Calculations with PBE in VASP were made one candidate at a time to find which of 13 crystals of three elements had a product of resistivity and mean free path of 7.9 ×10⁻¹⁶ Ω m², with a tolerance of 0.7 ×10⁻¹⁶ Ω m².

The table below lists the volume per atom of the candidates, taken from earlier calculations.

| candidate | structure | volume per atom (Å³) |
|---|---|---|
| Ca3GeAs | Pm-3m | 33.3 |
| NiRu2Mo | P-6m2 | 13.7 |
| Ni2PdPt | I4/mmm | 13.3 |
| CaCuS2 | P4/mmm | 20.2 |
| TaNi2Ru | P4/mmm | 13.2 |
| LiMg2Ag3 | P-3m1 | 17.8 |
| LaAu2Si2 | I4/mmm | 19.8 |
| Fe2NiPt | P3m1 | 13.0 |
| HfTiSi2 | R-3m | 17.8 |
| Al2Cu2Ag | R3m | 14.7 |
| Co2NiCu | R-3m | 11.2 |
| Ti2CrN3 | P-3m1 | 9.3 |
| ScAl2Ru3 | P-3m1 | 14.6 |

Among crystals of three elements, a larger volume per atom had mostly gone with a larger product of resistivity and mean free path in earlier results. The choice of candidates followed this trend.

1. A first calculation, for TaNi2Ru, gave a product of resistivity and mean free path of 9.8 ×10⁻¹⁶ Ω m².
2. As the value was above the target, Fe2NiPt was calculated next, having a smaller volume per atom, 13.0 Å³. It gave 7.7 ×10⁻¹⁶ Ω m².

It was thus the crystal that had been looked for, with a result matching the target of 7.9 ×10⁻¹⁶ Ω m².